## Search among crystals with the cubic perovskite structure that contain oxygen for a specified extinction coefficient at 193 nm

Question: which of 8 crystals with the cubic perovskite structure that contain oxygen has an extinction coefficient at 193 nm of 1.865, within 0.030? The extinction coefficient at 193 nm is calculated for one candidate at a time with HSE06 in VASP 6.6.1. From earlier calculations, the minimum direct gap of each candidate is:

| candidate | minimum direct gap (eV) |
|---|---|
| LaYO3 | 3.47 |
| GeSnO3 | 3.53 |
| ZrGeO3 | 2.85 |
| TiGeO3 | 3.17 |
| HfGeO3 | 2.90 |
| LaInO3 | 4.54 |
| GeSiO3 | 3.51 |
| LaAlO3 | 5.05 |

Among crystals with the cubic perovskite structure that contain oxygen, a larger minimum direct gap has mostly gone with a lower extinction coefficient at 193 nm in earlier results, and the search uses this as a guide.

1. The first candidate is GeSiO3, and its extinction coefficient at 193 nm comes out as 1.611.
2. The value is below target. A smaller minimum direct gap should help, so LaYO3 (minimum direct gap 3.47 eV) was run next and gives 1.425.
3. Against expectation, LaYO3 lands further from the target. Minimum direct gap alone does not decide the outcome, and the search goes on. Next, HfGeO3, picked for its smaller minimum direct gap of 2.90 eV because the last value was too low. It returns 1.860.

This is the crystal the search was looking for, so it ends here.